This memo records a search for the biaxial strain in the (001) plane at which W2Mo2Te5Se3 (Pm) reaches a density of 8.383 g/cm³, give or take 0.010 g/cm³. All runs use r2SCAN+D3(BJ) in the unnamed code. Only the following settings can be run: -1.5, -0.75, 0, +0.75 and +1.5 %.

My first setting was 0 %, which gives 8.270 g/cm³.

The value so far is too low. Since stretching a crystal usually lowers its density, I moved to -1.5 %, which gave 8.388 g/cm³.

That is within tolerance, so I stopped there.